This section determines the biaxial strain in the (001) plane that gives MgGa2O4 (spinel) a volume per atom of 10.74 Å³, within 0.01 Å³, from SevenNet-0 calculations in SevenNet. The available settings are limited to -3, -2, -1 and 0 %.

We start at 0 % and obtain 10.81 Å³. We know that stretching a crystal usually gives it more volume. As the present value is too high, the search continues with -1 % and obtains 10.73 Å³.

This satisfies the tolerance, and the search concludes. An interpolation between the runs places exactly 10.74 Å³ at about -0.88 %.